The question is which of 10 crystals of space group R3m has a maximum zone-centre phonon frequency without LO shift of 308.1 cm⁻¹, to within 20.0 cm⁻¹. We answer it with PET-OMAD-S+D3(BJ) calculations in UPET, one candidate at a time.

The table collects the mean atomic mass of the candidates, which we know before starting.

\begin{tabular}{lr}
\hline
candidate & mean atomic mass (u) \\
\hline
Zn4PbTe5 & 110.7 \\
BiSb3S6 & 76.7 \\
Zn4PbS5 & 62.9 \\
SnPbSb2 & 142.4 \\
YAl2InN4 & 39.2 \\
As2Te2S & 87.4 \\
ZrSiC2 & 35.8 \\
Zn4PbSe5 & 86.4 \\
Be3CdSe3S & 51.1 \\
ScAsTe2Se & 90.8 \\
\hline
\end{tabular}

We rely on earlier results for crystals of space group R3m, in which a higher mean atomic mass mostly accompanies a lower maximum zone-centre phonon frequency without LO shift, to select among the candidates. Starting with YAl2InN4, we find a maximum zone-centre phonon frequency without LO shift of 704.1 cm⁻¹. Since the result is too high, the next candidate has a higher mean atomic mass. For ScAsTe2Se (90.8 u), we obtain 265.9 cm⁻¹. The last two results place the target at a mean atomic mass of about 85.8 u on a straight line. Nearest among the remaining crystals is Zn4PbSe5 (86.4 u), which gave 239.7 cm⁻¹. Contrary to the rule of thumb, Zn4PbSe5 lands further from the target, which shows that mean atomic mass is not all that counts. The search goes on. Being below the target, this points to a crystal with a lower mean atomic mass, and BiSb3S6, at 76.7 u, yields 301.4 cm⁻¹. The calculation for BiSb3S6 gives 301.4 cm⁻¹, which meets the target.